## Finding the biaxial strain in the (001) plane at which CeMnAsO (P4/nmm) has a desired volume per atom

To establish the biaxial strain in the (001) plane at which the volume per atom of CeMnAsO (P4/nmm) equaled 15.699 Å³ to within 0.030 Å³, a series of PBEsol calculations was run in VASP. Only the settings -1.2, 0, +1.2 and +2.4 % were available for the calculations.

The search began at 0 %, which gave 15.539 Å³.

The next step followed from the fact that stretching a crystal usually gives it more volume. Given that the value so far was too low, +2.4 % was evaluated and produced 15.888 Å³.

A linear estimate based on the last two runs gave about +1.1 %, and the next calculation was made at the nearest setting, +1.2 %. It gave 15.717 Å³.

The target of 15.699 Å³ was thus met within the tolerance, and no further runs were made.